The question here is which of 10 crystals of space group R-3m that contain nitrogen has an elastic constant C33 of 437.5 GPa, within 5.0 GPa. The elastic constant C33 is calculated one candidate at a time with SevenNet-0 in SevenNet 0.13.0. Previous calculations have established the mean nearest-neighbour distance of each candidate. These values are collected here.

| candidate | mean nearest-neighbour distance (Å) |
|---|---|
| TaVCN | 2.140 |
| Y3InN4 | 2.426 |
| ZrPbN2 | 2.389 |
| Y3AlN4 | 2.341 |
| Mg2Ni3N | 2.274 |
| BaZrN2 | 2.434 |
| Zr5Hf2N7 | 2.281 |
| Zr3Si3N8 | 1.974 |
| Ti4CrN5 | 2.102 |
| TaNb4N5 | 2.183 |

Among crystals of space group R-3m that contain nitrogen, a larger mean nearest-neighbour distance has mostly gone together with a lower elastic constant C33 in earlier results. The search uses this as a guide. We start with Y3AlN4, which gives 298.6 GPa. Since the value is too low, the next candidate is Ti4CrN5, with a smaller mean nearest-neighbour distance of 2.102 Å. Its result is 377.8 GPa. The result lies below the target. We therefore move to a smaller mean nearest-neighbour distance and calculate Zr3Si3N8 (1.974 Å), which yields 435.7 GPa. This is the crystal that was looked for, so the search ends here.